**Finding the right thickness of a film with (100) faces for a chosen mean nearest-neighbour distance in Zr5C2N3 (C2/m)**

The goal is a mean nearest-neighbour distance of 2.1453 Å for Zr5C2N3 (C2/m), give or take 0.0040 Å. The question is what thickness of a film with (100) faces gets there. We use PET-MAD-S 1.6 calculations in UPET to find out. Runs were possible at a fixed set of settings only. These were 3.6, 7.3, 10.9 and 14.6 Å.

The first run is at 7.3 Å. It gives 2.1889 Å. The result is above the target. We need a second point to learn the direction. At 14.6 Å, we get 2.2283 Å.

That step went the wrong way. So we try 3.6 Å, on the other side. It gives 2.1443 Å. That is within the tolerance, and the search ends.